Matching a target elastic constant C13 among crystals that contain silicon

The aim is to find, among 12 crystals that contain silicon, one with an elastic constant C13 of 62 GPa, to within 2 GPa. Candidates are calculated one after another with GFN1-xTB, using tblite 0.8.0.

Earlier calculations give the following values of mean nearest-neighbour distance for the candidates.

\begin{tabular}{lr}
\hline
candidate & mean nearest-neighbour distance (Å) \\
\hline
Si3Ge7 (R3m) & 2.476 \\
Si5GeSn2 (P3m1) & 2.482 \\
Si9SnC2 (P3) & 2.059 \\
Si5PbC6 (P3m1) & 1.942 \\
Co6PdPtSi8 (R3) & 2.403 \\
Si5Sn (P31m) & 2.425 \\
Si4GeSn (P3m1) & 2.445 \\
Si4Ge5Sn (I-4) & 2.471 \\
Si7Ge5 (P3m1) & 2.451 \\
SiGe2 (P3m1) & 2.469 \\
Si9Sn2C (P3) & 2.252 \\
Si2PbN4 (I-42d) & 1.812 \\
\hline
\end{tabular}

To choose among the candidates, we use what earlier results show for crystals that contain silicon: a larger mean nearest-neighbour distance mostly comes with a lower elastic constant C13.

Candidate 1 is Si7Ge5. The calculation gives 40 GPa. The result is too low. We move to a crystal with a smaller mean nearest-neighbour distance, Si9Sn2C (2.252 Å), which gives 58 GPa. Below the target. Next is Si9SnC2, with a mean nearest-neighbour distance of 2.059 Å, which is smaller. The calculation gives 62 GPa. That matches the target 62 GPa within the tolerance, and the search ends after three runs.